Goal: pick, from 9 crystals of two elements, a crystal with a bulk modulus of 352 GPa within 8 GPa. The bulk modulus comes from PET-MAD-S 1.6 runs in UPET, one candidate at a time. Earlier calculations supply the volume per atom for every candidate. The table collects these values.

| candidate | structure | volume per atom (Å³) |
|---|---|---|
| InCu3 | Cu3Au type | 13.8 |
| SiGe5 | P2_1 | 20.4 |
| Ta3Nb2 | I4/mmm | 18.2 |
| W4C3 | Cmmm | 11.1 |
| In2Pt | antifluorite | 21.9 |
| ReW7 | P-4m2 | 16.0 |
| ScZn4 | I4/mmm | 15.9 |
| GaS | rock salt | 17.6 |
| MgAl | P4/mmm | 18.8 |

Earlier results for crystals of two elements show that a larger volume per atom mostly goes with a lower bulk modulus. This guides the choice of the next candidate. We start with ReW7, which gives 251 GPa. Below target. Next comes InCu3, with a smaller volume per atom (13.8 Å³), and the result is 114 GPa. The result for InCu3 moves away from the target, against the rule of thumb, so volume per atom is not the only factor. The search continues. To raise the value, we pick a crystal with a smaller volume per atom, W4C3 at 11.1 Å³. It gives 354 GPa. This crystal satisfies the target of 352 GPa within the tolerance, and the search closes after three runs.